The question here was which of the 9 crystals that contain cadmium reaches an effective electron mass of 0.67 mₑ to within 0.02 mₑ. I used GLLB-SC in GPAW 26.7.0 and calculated the candidates one after the other. The atomic positions and cell shapes come from a relaxation that I had done before with PBEsol. The following table shows the band gap of the candidates, as known from earlier calculations.

| candidate | structure | band gap (eV) |
|---|---|---|
| ZnCdSiTe4 | Aem2 | 2.379 |
| MgZnCd2Te3S | P1 | 2.210 |
| CdPbSe2 | R-3m | 0.820 |
| CdHgSnSe2S2 | C2 | 1.779 |
| Zn2Cd2Se3S | Fmm2 | 1.906 |
| CdF2 | P6_222 | 7.628 |
| SrCdF4 | R-3m | 7.858 |
| Zn2Cd2Te2SeS | Amm2 | 1.227 |
| ZnCdMo2O8 | P2 | 3.908 |

Earlier results for crystals that contain cadmium show that those with a larger band gap mostly have a larger effective electron mass. I used this to guide my choice. The first candidate I calculated was CdHgSnSe2S2, and its effective electron mass came out as 0.17 mₑ. Because the result was too low, I looked for a larger band gap and chose ZnCdSiTe4 at 2.379 eV. I got 0.67 mₑ. I took this crystal as the answer, having made two runs.